At which strain along [001] under uniaxial stress does the volume per atom of ZrSiGe (C2/c) reach 16.88 Å³, within 0.02 Å³? Calculations with PBEsol in VASP answer this. Keep in mind that the crystal can be computed at -3.6, -2.4, -1.2 and 0 % only.

A first run is made at 0 %, and it gives 16.92 Å³. It is known that stretching a crystal usually gives it more volume. Since the value so far is too high, this points the search toward -1.2 %, and that setting gives 16.80 Å³. The closest result is the one for 0 %, at 16.92 Å³, but it is still outside the tolerance. The target of 16.88 Å³ lies between the results for the neighbouring settings -1.2 % and 0 %, and a straight line between those two results reaches it at about -0.4 %.